The target is a volume per atom of 12.539 Å³ for CaIrO3 (Cmcm), within 0.400 Å³. The setting to vary is the share of O replaced by S. Each run uses PBE in CP2K 2026.2. We can run the calculation at 0, 16.7, 66.7, 83.3 and 100 %, and at no other setting.

First run: at 0 %, the value is 11.620 Å³.
An extreme setting was tried first. The value there is too low. Only one direction is left open. Setting 16.7 % is run next. It yields 12.780 Å³.
That lies within the tolerance. The search took two runs.
An interpolation between the runs puts exactly 12.539 Å³ at about 13.2 %.